Searching crystals that contain niobium for a target maximum zone-centre phonon frequency without LO shift

The aim is a maximum zone-centre phonon frequency without LO shift of 628.42 cm⁻¹, within 20.00 cm⁻¹, among 12 crystals that contain niobium. Each candidate gets its own r2SCAN calculation in VASP.

Mean nearest-neighbour distances for each candidate, from earlier calculations:

| candidate | structure | mean nearest-neighbour distance (Å) |
|---|---|---|
| Nb3W2 | Fmmm | 2.76 |
| ScNbO4 | P-4m2 | 2.01 |
| Ba2YNbO6 | Fm-3m | 2.22 |
| NbAl3 | Cmmm | 2.73 |
| Nb2PbC | P6_3/mmc | 2.42 |
| YNbO4 | P-4m2 | 2.09 |
| NbPt | Pmma | 2.78 |
| NbAlO4 | P-4m2 | 1.90 |
| Nb2SnC | P6_3/mmc | 2.40 |
| NbMo | CsCl type | 2.80 |
| Nb2GeC | P6_3/mmc | 2.34 |
| Ta3Nb | Fm-3m | 2.87 |

Among crystals that contain niobium, a larger mean nearest-neighbour distance has mostly gone with a lower maximum zone-centre phonon frequency without LO shift in earlier results, so the choice is made with that in mind. Starting with NbPt, the result is 208.15 cm⁻¹. The result lies below the target, so the search moves to a smaller mean nearest-neighbour distance. Ba2YNbO6, at 2.22 Å, gives 808.16 cm⁻¹. The two most recent results, joined by a straight line, point to a mean nearest-neighbour distance of roughly 2.39 Å. Nb2SnC, with 2.40 Å, is the nearest remaining candidate, and its calculation gave 621.17 cm⁻¹. Close enough to 628.42 cm⁻¹. This crystal is the one, found after three runs.